One candidate at a time, PET-OMat-S+D3(BJ) calculations in UPET give the Debye temperature of 15 crystals of space group I-4 until one reaches 485 K, within 20 K.

Already at hand is the mean atomic mass of every candidate:

| candidate | mean atomic mass (u) |
|---|---|
| LiAgB2S4 | 33.08 |
| MgCdSn2As4 | 84.23 |
| YScGa2N4 | 41.17 |
| NaIn2AgSe4 | 84.55 |
| AlGaCuAgTe4 | 97.32 |
| Si5CN8 | 18.89 |
| YGa2InN4 | 49.90 |
| Ga4SeC2S | 51.74 |
| Al4SeC2S | 30.37 |
| AlGa4As5 | 68.05 |
| Al5AsP4 | 33.37 |
| ZnAgPS4 | 47.49 |
| Mg2SiPbP4 | 50.97 |
| InPS4 | 45.67 |
| In4SeC2S | 74.29 |

For crystals of space group I-4, a higher mean atomic mass has mostly come with a lower Debye temperature in earlier results, and the choice uses this.

A first run on Mg2SiPbP4 returns a Debye temperature of 324 K. Too low. A crystal with a lower mean atomic mass comes next: Al5AsP4, at 33.37 u. It gives 497 K. The search ends here, after two runs. This crystal is the one sought.